For ZnCdO2 (P4/mmm), we seek the biaxial strain in the (100) plane at which the volume per atom comes to 12.35 Å³ within 0.02 Å³, using MACE-MPA-0 calculations in MACE 0.3.16. Calculations are available only at 0, +1.2, +2.4 and +3.6 %, so the answer must be chosen from these settings.

Starting at 0 % gives 12.06 Å³. Because stretching a crystal usually gives it more volume, a value that is too low calls for a move to +2.4 %. That setting gives 12.36 Å³. The target of 12.35 Å³ is thereby reached within the tolerance, after two runs in total.